At which strain along [001] under uniaxial stress does the mean nearest-neighbour distance of Al2SbAs (P-4m2) reach 2.564 Å, to within 0.001 Å? Calculations with PBEsol in CP2K answer this. No setting other than -2.4, -1.2, 0, +1.2 and +2.4 % can be run.

Starting at 0 %, the value comes out at 2.557 Å. The value so far is too low. Since stretching a crystal usually moves its atoms apart, the next setting is +1.2 %, on the side this points to. It gives 2.560 Å. On a linear estimate the target lies at about +2.8 %. The nearest setting that can be used is +2.4 %. It gives 2.564 Å. This lies close enough to the target of 2.564 Å, and the search stops after three runs.